### Target minimum direct gap in crystals with the rock-salt structure

The target is a minimum direct gap of 3.82 eV, within 0.30 eV. The candidates are 14 crystals with the rock-salt structure. They are calculated one after the other with TASK in GPAW. All structures come from an earlier relaxation with r2SCAN. Each candidate's mean atomic mass is already available. The table shows it:

| candidate | mean atomic mass (u) |
|---|---|
| PbSe | 143.1 |
| TlCl | 119.9 |
| RbCl | 60.5 |
| CaO | 28.0 |
| NaCl | 29.2 |
| BaO | 76.7 |
| SrSe | 83.3 |
| SrS | 59.8 |
| BaS | 84.7 |
| GaN | 41.9 |
| GeS | 52.3 |
| SrO | 51.8 |
| PbS | 119.6 |
| SnTe | 123.2 |

For crystals with the rock-salt structure, mean atomic mass and minimum direct gap mostly move in opposite directions in earlier results. A higher mean atomic mass thus points to a smaller minimum direct gap. This rule is limited to crystals with the rock-salt structure.

For the first candidate, PbS, the minimum direct gap is 1.43 eV.

Too low. Next comes BaS, whose mean atomic mass is lower at 84.7 u. Its result is 3.82 eV.

Its result lies within the tolerance of the target value, 3.82 eV. This crystal is the one sought.